Finding the share of Se replaced by S that gives Ga2CuPSe2 (I-4m2) a chosen density

At which share of Se replaced by S does the density of Ga2CuPSe2 (I-4m2) come to 4.359 g/cm³? The tolerance is 0.040 g/cm³. To answer this, I ran PET-OMAD-S calculations in UPET 0.3.1. We were limited to runs at 0, 25, 50, 75 and 100 %.

A first run is made at 75 %. It gives 4.591 g/cm³. This value is too high. One run does not show which way to go. So a second run is made at 100 %. It gives 4.366 g/cm³. The result matches 4.359 g/cm³ within the tolerance. So the search stops after two runs.